## Strain along [11-20] under uniaxial stress as a control of the c-axis lattice thermal conductivity at 300 K in AlBP2 (R3m)

We determine the strain along [11-20] under uniaxial stress at which the c-axis lattice thermal conductivity at 300 K of AlBP2 (R3m) reaches 65.68 W/(m K), within 0.06 W/(m K), using PET-OMat-S calculations in UPET 0.3.1. Calculations are available only at -1, 0, +1 and +2 %.

Starting at 0 %, we obtain 65.49 W/(m K). The result lies below the target. To establish the direction, a second run at +1 % is needed, and it gives 59.95 W/(m K). The change went the wrong way. Reversing to -1 % gives 65.65 W/(m K). This value falls within the tolerance, and no further runs are needed.

All runs are collected in the table below, in the order of execution.

```
strain (%),c-axis lattice thermal conductivity at 300 K (W/(m K))
0,65.49
1,59.95
-1,65.65
```